# Finding the strain along [001] under uniaxial stress that gives Si2GeO6 (C222) the band gap I want

The aim is to locate the strain along [001] under uniaxial stress for which the band gap of Si2GeO6 (C222) comes to 6.964 eV within 0.007 eV, using PBE0@PBE in GPAW. The geometries used here come from an earlier relaxation with PBE. The choice is restricted to -2, -1, 0, +1 and +2 %, since those are the only settings at which runs can be made.

Starting at 0 %, the calculation yields 6.978 eV. The value is above the target. With only one run there is no way to know which direction helps, so a second calculation at -2 % follows and yields 7.007 eV. Drawing a straight line through the two most recent points puts the target near +1.0 %, so the next run is at +1 %, the closest setting available, and it yields 6.945 eV. No available setting hits the target. The neighbouring settings 0 % and +1 % bracket 6.964 eV, yet both miss it by more than the tolerance, with 0 % coming closest at 6.978 eV. Interpolating linearly between them puts the target at roughly +0.4 %.